Which of the crystals that contain oxygen has the wanted band gap

This entry searches 11 crystals that contain oxygen for a band gap of 5.93 eV, within 0.20 eV. Each candidate is calculated in turn with PBE+D3 in GPAW. The geometries used here come from an earlier relaxation with PBEsol.

The mean atomic mass is available for all candidates before the search. The list follows.

| candidate | structure | mean atomic mass (u) |
|---|---|---|
| CdSnO3 | Pnma | 55.8 |
| Mg2ZnHgO4 | P4mm | 47.3 |
| Si3CO8 | C2 | 18.7 |
| Zn4Se3O | P-43m | 64.3 |
| Ge3N2O3 | Cmc2_1 | 36.7 |
| BeO | P4_2/mnm | 12.5 |
| SiO2 | P6_222 | 20.0 |
| LiInO | C2/m | 45.9 |
| CeO2 | fluorite | 57.4 |
| TlAsO4 | I-4 | 57.2 |
| CaMgO2 | R-3m | 24.1 |

Among crystals that contain oxygen, those with a higher mean atomic mass mostly have a smaller band gap. The search uses this as a guide.

CeO2 is calculated first. It gives 1.96 eV.

Below the target. The search turns to Ge3N2O3, whose mean atomic mass is 36.7 u, a lower value. Its result is 1.37 eV.

The run for Ge3N2O3 went the wrong way. The mean atomic mass evidently does not settle the outcome by itself. Being too low, the result led to the choice of BeO, a crystal with a lower mean atomic mass of 12.5 u, which yielded 7.23 eV.

A linear estimate from the last two results gives a mean atomic mass of about 17.9 u. The closest remaining candidate is Si3CO8, at 18.7 u. The result is 6.04 eV.

The search ends with this crystal, after four runs. Its result is within the tolerance.